The goal is a formation energy of -1.1672 eV/atom, to within 0.0700 eV/atom, among 12 crystals that contain arsenic. Candidates are calculated one after another with MACE-MPA-0 in MACE 0.3.16. Previous calculations provide the volume per atom for each candidate, shown in the table.

```
candidate          volume per atom (Å³)
Y3As2P (Immm)                     24.20
RbCd3HgAs3 (Pmm2)                 28.26
Ga4Sb3As (Cm)                     28.27
AlAsO4 (I-4)                      17.60
Ca3HfAs2C (P-6m2)                 25.13
AsSe (rock salt)                  21.98
Ga7AsP6 (Imm2)                    21.25
Y2Pt2SbAs (R3m)                   22.99
Mg4As2Se (P4/mmm)                 23.15
Al8Sb4AsP3 (R3m)                  25.11
Mg2As2O7 (C2/m)                   12.37
In5As2P3 (R3m)                    27.84
```

Earlier results for crystals that contain arsenic show that those with a larger volume per atom mostly have a higher formation energy. This guides the choice of candidates.

Starting with In5As2P3, the formation energy comes out at -0.2322 eV/atom.

Too high, so next comes a crystal with a smaller volume per atom: Y2Pt2SbAs, at 22.99 Å³. It gives -1.1447 eV/atom.

This is the crystal that was looked for. Total: two runs.